For HfCd4SnO8 (P2/m), the biaxial strain in the (010) plane giving a mean nearest-neighbour distance of 2.1442 Å (within 0.0009 Å) is determined by MACE-MPA-0 calculations in MACE 0.3.16. Results can be obtained for -1, -0.5, 0, +0.5 and +1 %, but not for intermediate or other settings.

Starting at 0 %, the result is 2.1540 Å. The result so far is too high. The search continues on the side indicated by the fact that stretching a crystal usually moves its atoms apart, with -0.5 % giving 2.1495 Å.

The last two runs, joined by a straight line, point to about -1.09 %. The nearest setting, -1 %, gives 2.1448 Å. This lies within the tolerance, and the search is complete.